**Searching crystals of three elements for a chosen Debye temperature**

Which of these 11 crystals of three elements reaches a Debye temperature of 716.4 K? A miss of up to 20.0 K is allowed. We compute the Debye temperature of one candidate after another, using SevenNet-l3i5 in SevenNet.

The table shows the volume per atom for every candidate, taken from earlier calculations.

```
candidate	structure	volume per atom (Å³)
MgRuN2	R3m	12.7
ZnCd3O4	P-43m	15.8
YGaO3	P6_3/mmc	12.8
Mg3ZnO4	P4/mmm	9.8
Zn3Ga2O6	R3m	11.6
Ni8Si7Ge	R3	11.7
TiSiO4	R-3m	20.6
TaSiC2	P3m1	12.4
ZnCd2S3	I-4m2	24.1
Cr8BC3	P422	9.1
ZrVC2	P4/mmm	11.3
```

For crystals of three elements, earlier results link volume per atom and Debye temperature. Where the volume per atom is larger, the Debye temperature is mostly lower. That steers the search. We begin with Zn3Ga2O6. It gives 418.1 K. This is below the target. Next comes Mg3ZnO4, whose volume per atom is smaller: 9.8 Å³. It gives 704.7 K. That matches 716.4 K. The search ends after two runs.